Goal: among 14 crystals that contain barium, find one with a formation energy of -1.578 eV/atom within 0.100 eV/atom. Each candidate is calculated in turn with r2SCAN using VASP 6.6.1. Earlier calculations give the mean nearest-neighbour distance of each candidate:

```
candidate   structure  mean nearest-neighbour distance (Å)
BaAg2GeS4       I-42m                                 2.44
BaHI           P4/nmm                                 3.00
BaAs2          P6/mmm                                 2.96
Ba2ZnWO6        Fm-3m                                 2.14
BaSi2          P4_332                                 2.76
BaNa6As          R-3m                                 3.19
Ba2Sb          I4/mmm                                 3.58
BaCd3O4          Cmmm                                 2.30
BaSrZr2O6       I-42m                                 2.22
Ba2NbSnO6       Fm-3m                                 2.21
BaAlGe          P-6m2                                 2.88
Ba2ZrO4        I4/mmm                                 2.26
BaAlPb          P-6m2                                 3.08
Ba2LaAg3O7       Pmmm                                 2.22
```

For crystals that contain barium, a larger mean nearest-neighbour distance has mostly gone with a higher formation energy in earlier results. The choice is guided by that.

With Ba2ZrO4 as the starting point, the result is -3.434 eV/atom.

Too low. Turning to a larger mean nearest-neighbour distance, the next candidate is BaHI (3.00 Å), which gives -1.526 eV/atom.

That matches the target of -1.578 eV/atom, so this is the crystal the search was looking for. Total: two runs.